To find the biaxial strain in the (0001) plane that gives BiFeO3 (R3c) a mean nearest-neighbour distance of 2.004 Å (within 0.001 Å), I ran a series of PBEsol calculations in VASP. Of all the settings one might want, only -1.2, 0, +1.2 and +2.4 % can actually be computed.

I started at 0 %, which gives 2.011 Å. The value so far is too high. Since stretching a crystal usually moves its atoms apart, the next setting to try is -1.2 %, which gives 2.004 Å. That falls within the tolerance around the target, which ends the search.